### Change in volume per atom of oxygen-doped crystals: screening for a target value

Target: change in volume per atom of 1.81 %, within 0.20 %, among 13 oxygen-doped crystals. Method PBE, program GPAW 26.7.0, one candidate per run. For reference, the distance to the site's neighbours of each candidate, known from previous calculations, is tabulated here.

| candidate | crystal structure | defect | mean distance to neighbours (Å) |
|---|---|---|---|
| ZnSiH6 | Imma | O-doped, cell of 32 atoms | 1.6308 |
| Si3C | P3m1 | O-doped, cell of 36 atoms | 2.1760 |
| ScAl5N6 | R3 | O-doped, cell of 24 atoms | 2.0404 |
| TaNb3C2 | P3m1 | O-doped, cell of 24 atoms | 2.2278 |
| CdSiN2 | R3m | O-doped, cell of 28 atoms | 1.6102 |
| Si3Ge3N8 | Imm2 | O-doped, cell of 28 atoms | 2.0440 |
| Ge3N4 | P31c | O-doped, cell of 28 atoms | 1.9499 |
| ZnGeN2 | R3m | O-doped, cell of 28 atoms | 2.1205 |
| ZrN | rock salt | O-doped, cell of 32 atoms | 2.3851 |
| BN | wurtzite | O-doped, cell of 36 atoms | 1.6771 |
| C | diamond | O-doped, cell of 32 atoms | 1.7460 |
| Na2BrF | P4/mmm | O-doped, cell of 32 atoms | 2.4841 |
| SiGe | zinc blende | O-doped, cell of 32 atoms | 2.3779 |

Previous results show that, for oxygen-doped crystals, the distances to the site's neighbours and changes in volume per atom mostly move in opposite directions: a larger distance to the site's neighbours goes with a smaller change in volume per atom. The choice was made accordingly.

1. The search begins with O-doped TaNb3C2, which gives -0.39 %.
2. Too low. Next is O-doped Ge3N4, whose distance to the site's neighbours is smaller (1.9499 Å). Result: 1.94 %.

With this result the search ends, since this crystal is the one being looked for.